Which of 10 crystals of space group P6/mmm has a maximum zone-centre phonon frequency without LO shift of 231.9 cm⁻¹, within 20.0 cm⁻¹? The maximum zone-centre phonon frequency without LO shift is calculated with PET-OMAD-S in UPET, one candidate at a time.

Earlier calculations give the following values of mean nearest-neighbour distance for the candidates.

```
candidate,mean nearest-neighbour distance (Å)
Ti,2.67
WS3,2.33
NbGa2,2.63
YCu5,2.53
MoB2,1.96
InH2Cl,2.23
CaHg5,3.03
ZrCo3B2,2.17
LaZn3Si2,2.66
SrGa2,2.79
```

To choose among the candidates, we use what earlier results show for crystals of space group P6/mmm: a larger mean nearest-neighbour distance mostly comes with a lower maximum zone-centre phonon frequency without LO shift. The first candidate is ZrCo3B2, with a maximum zone-centre phonon frequency without LO shift of 654.6 cm⁻¹. Since the value lies above the target, we take Ti, whose mean nearest-neighbour distance is larger at 2.67 Å. Its result is 205.0 cm⁻¹. From the last two results, a straight line meets the target at a mean nearest-neighbour distance of roughly 2.64 Å. Among those left, NbGa2 is nearest with 2.63 Å, and its result is 223.3 cm⁻¹. Since this lies within the tolerance, the search ends with this crystal.